### Reaching a chosen band gap in Bi2Te2Se (R-3m) by adjusting strain along [1-100] under uniaxial stress

The question here concerns Bi2Te2Se (R-3m): what strain along [1-100] under uniaxial stress brings its band gap to 0.51 eV, give or take 0.01 eV? Calculations with r2SCAN+D3(BJ), carried out in the unnamed code, provide the answer. The settings available for the runs are limited to -1.5, -0.75, 0, +0.75 and +1.5 %.

We begin at -0.75 %, where the calculation yields 0.57 eV.

The result is too high, but a single run leaves the direction open. A second calculation at -1.5 % gives 0.59 eV.

Drawing a straight line through the two latest results, we expect the target near +1.50 %. We therefore run at +1.5 %, the closest setting available, and obtain 0.47 eV.

From the last two points, a straight line hits the target at about +0.50 %. Running at +0.75 %, as close as the settings allow, yields 0.51 eV.

With this result inside the tolerance, the search stops, having taken four runs in total.

All of the calculations mentioned above appear in the table below, listed in the order in which they were run.

```
strain (%),band gap (eV)
-0.75,0.57
-1.5,0.59
1.5,0.47
0.75,0.51
```